Among 11 crystals that contain silicon, one is sought whose effective electron mass equals 0.408 mₑ within 0.009 mₑ. The candidates are calculated one after the other with PBE+D3 in SIESTA. All calculations use crystal structures that had previously been relaxed with PBE.

For each candidate, the band gap has already been calculated. The values are as follows.

```
candidate   structure  band gap (eV)
Si4GeSnN8          Pm           2.83
Mg2SiSnN4         I-4           2.13
Si3SnO8          Immm           2.86
Si2Ge3SnN8         Pm           2.01
Si3SnO8          Imm2           2.86
Si3Ge3N8           Cc           3.14
ZnSiS3            R3c           0.43
SnSiO4        P-42_1m           1.53
SiC            P6_3mc           1.77
ZnAl6SiN8          Pm           3.55
Li8SiGeO8        Amm2           4.44
```

Since earlier results for crystals that contain silicon show that a larger band gap mostly accompanies a larger effective electron mass, this relation serves as a guide in choosing among the candidates. For SiC, the first candidate, the calculation gives 0.382 mₑ. Since the value is too low, a candidate with a larger band gap is chosen, namely Mg2SiSnN4 (2.13 eV). The calculation gives 0.247 mₑ. The value for Mg2SiSnN4 departs from the target, contrary to expectation from the band gap. Other factors evidently play a part. The search proceeds. To raise the result, the search moves to a larger band gap: Si3Ge3N8, with 3.14 eV, gives 0.412 mₑ. This crystal therefore satisfies the condition, and the search ends after three runs.